Here the question is which of 8 films that contain indium gives an ionisation energy of 6.032 eV. A deviation of 0.050 eV is allowed. The ionisation energy is calculated candidate by candidate, using WC in PySCF. The crystal structures were relaxed beforehand with PBE.

Each candidate's band gap comes from an earlier calculation. The table gathers these values.

\begin{tabular}{lrrr}
\hline
candidate & crystal structure & film & band gap (eV) \\
\hline
Al2In2SbP3(11-20) & – & 8 Å, Sb at the surface & 1.29 \\
InAs(110) & zinc blende & 10.9 Å & 0.54 \\
AlInSbP(11-20) & P3m1 & 8.5 Å & 0.89 \\
AlInP2(11-20) & R3m & 4.0 Å & 2.08 \\
In2S3(10-11) & R-3c & 5.5 Å & 1.30 \\
In3SbP2(110) & – & 13 Å, Sb at the surface & 0.32 \\
InP(110) & – & 13 Å, P at the surface & 0.95 \\
InSb(10-10) & wurtzite & 4.0 Å & 1.09 \\
\hline
\end{tabular}

Earlier results for films that contain indium show a trend. Those with a larger band gap mostly have a higher ionisation energy. This guides the choice. Al2In2SbP3(11-20) is calculated first. The result is 5.122 eV. Too low. The next candidate needs a larger band gap. That is AlInP2(11-20), at 2.08 eV. Its result is 6.015 eV. The search ends here. This crystal is the one sought.